The objective was a minimum direct gap of 5.2 eV, within 0.1 eV, from one of 13 crystals that contain indium. Candidates were calculated one after another in GPAW 26.7.0 with PBE0@PBE. The crystal structures had been relaxed with PBE beforehand.

The table below gives the known mean atomic mass for every candidate.

```
candidate    structure  mean atomic mass (u)
Al3GaIn2Sb6         Cm                 92.57
Al5GaInAs7          Cm                 60.28
NaInBr4           R-3m                 76.24
GaInO3          I4/mcm                 46.51
Al3GaIn2As6         Cm                 69.15
GaInSnO5          P2/m                 47.91
Ga3InP4             Cm                 55.99
GaInS3             R-3                 56.14
InAlN2           I-42d                 42.45
In2PbO4             Cc                 71.55
In2Si2O7          C2/m                 36.16
In4AsP3          P-43m                 78.39
Ga2InBiO6           R3                 55.92
```

The candidates were ordered using a trend found in earlier results for crystals that contain indium: those with a higher mean atomic mass mostly had a smaller minimum direct gap.

Run one was done for In4AsP3 and gave 1.4 eV. With the result too low, the search moved to a lower mean atomic mass: In2Si2O7 (36.16 u), which gave 5.2 eV. The requirement was met, and no further crystals were examined.